At which biaxial strain in the (0001) plane does the Drude plasma energy of YB2 (P6/mmm) come to 5.7 eV, within 0.1 eV? Runs with PBEsol in the unnamed code were made to find out. Only the settings -3.6, -2.4, -1.2 and 0 % were available for the runs.

The search began at 0 %, which gave 5.3 eV. After the first run at an extreme setting gave a value that was too low, the search was limited to settings on one side. The result for -2.4 % was 5.5 eV. The last step had gone the right way but not far enough, so the next run was made further on, at -3.6 %. It gave 5.7 eV. The value lay within the tolerance, which ended the search.